Determination of the pressure at which TaVO5 (Pm) attains a specified minimum direct gap

At which pressure does the minimum direct gap of TaVO5 (Pm) come to 1.548 eV, to within 0.001 eV? This is answered here by r2SCAN calculations using VASP 6.6.1. Structural relaxation was carried out in advance with LDA. Runs are limited to the following settings: 0, 3, 6 and 9 GPa.

The initial run is carried out at 0 GPa and gives 1.544 eV. The first run was made at an extreme of the available settings, and the value obtained was too low. Only the settings on one side therefore remain, and 3 GPa is taken next. It gives 1.551 eV. A setting that meets the tolerance is not found. The target, 1.548 eV, is bracketed by the results for the neighbouring settings 0 GPa and 3 GPa. The closer of these is 3 GPa, which gives 1.551 eV. An estimate of about 1.7 GPa for the setting that would reach the target is obtained by linear interpolation.